Screening crystals that contain oxygen by longitudinal speed of sound

Target: a longitudinal speed of sound of 7.9 km/s, within 0.1 km/s. Candidates: 11 crystals that contain oxygen. Each is calculated in turn with PBEsol in VASP 6.6.1.

Known values of the volume per atom, from earlier calculations:

\begin{tabular}{lr}
\hline
candidate & volume per atom (Å³) \\
\hline
MgZnAl2Ga2O8 (Imm2) & 9.96 \\
Ba2NbAlO6 (Fm-3m) & 12.48 \\
Ba2Nb2O7 (C2/m) & 19.96 \\
Ba2YBiO6 (Fm-3m) & 15.71 \\
Sr6ZrO8 (Fm-3m) & 17.14 \\
HfTiN2O (I4mm) & 15.48 \\
Zr2HfO6 (C2) & 24.83 \\
Sr2ZrHfO6 (P4/m) & 13.63 \\
NaTi2BiO6 (Fm-3m) & 11.45 \\
NaPTeH2O3 (Cm) & 15.03 \\
Ba3SrO4 (Pm-3m) & 19.83 \\
\hline
\end{tabular}

In earlier results for crystals that contain oxygen, volume per atom and longitudinal speed of sound mostly move in opposite directions. A candidate with a larger volume per atom is therefore expected to have a lower longitudinal speed of sound.

1. First: Ba3SrO4. Result: 4.8 km/s.
2. The last result is too low. A smaller volume per atom points to NaTi2BiO6 (11.45 Å³), which gives 7.2 km/s.
3. Below the target. MgZnAl2Ga2O8 has a smaller volume per atom, 9.96 Å³, and gives 8.0 km/s.

This crystal meets the target of 7.9 km/s, and the search ends after three runs.